**Screening crystals that contain oxygen for a target volume per atom**

The search looks among 16 crystals that contain oxygen for one with a volume per atom of 12.325 Å³, to within 0.200 Å³. Candidates are calculated one after the other with PBE in VASP 6.6.1. The mean atomic mass of each candidate is already known and is listed below:

| candidate | structure | mean atomic mass (u) |
|---|---|---|
| NbSnPb2O6 | Fm-3m | 72.20 |
| Li2Co3SbO8 | R-3m | 31.46 |
| ZnGe3O4 | Cmmm | 43.41 |
| HfTiPb2O6 | R3m | 73.68 |
| LuSc2AlO6 | P4/mmm | 38.79 |
| MnNiO2 | P2/m | 36.41 |
| Zr2InAgO6 | I-42m | 50.11 |
| Sc2O3 | Pbcn | 27.58 |
| ScTa2AlO8 | I-4 | 46.82 |
| FePb2O3 | Immm | 86.37 |
| Hg3SiO5 | P4/nmm | 78.87 |
| BaSrZr2O6 | I-42m | 50.34 |
| InGaZnO4 | R3m | 44.85 |
| MgSnO3 | R32 | 38.20 |
| Zr3Hf2O10 | C2/m | 52.71 |
| HfSnO4 | C2/m | 60.20 |

The choice is guided by a trend seen in earlier results for crystals that contain oxygen: those with a higher mean atomic mass mostly show a larger volume per atom.

For the first candidate, MgSnO3, the result is 11.668 Å³. That is too low, so a crystal with a higher mean atomic mass comes next: InGaZnO4, whose mean atomic mass is 44.85 u. It gives 12.180 Å³. With this result the target is met, and the search among the crystals is complete.